For Tl3AsS3 (R3m), we look for the share of As replaced by Sb that gives a density of 6.434 g/cm³, to within 0.006 g/cm³. Each run is a PBE calculation in VASP 6.6.1. The choice is restricted to 0, 33.3, 66.7 and 100 %, since these are the only settings at which a run can be made.

The first run, at 0 %, gives 6.383 g/cm³.

An extreme setting was used first, and it produced a value below what we want. The search can only go one way from there. The next run, with 33.3 %, gives 6.393 g/cm³.

Right direction, not far enough. At 66.7 %, one step further, the result is 6.431 g/cm³.

The search is finished, since this value is close enough to 6.434 g/cm³. It took three runs.